HfO2 (P2_1/c): locating a target density as a function of biaxial strain in the (100) plane

The biaxial strain in the (100) plane required for the density of HfO2 (P2_1/c) to reach 10.167 g/cm³, within a tolerance of 0.040 g/cm³, is located by a series of PET-OMat-S runs in UPET 0.3.1. Runs could be performed at -3, -1.5, 0, +1.5 and +3 % only.

The first run, at 0 %, gives 9.982 g/cm³.
The current value was too low. Given that stretching a crystal usually lowers its density, a run at -1.5 % was carried out, and 10.176 g/cm³ was found.
This result is within the tolerance, so the search was concluded.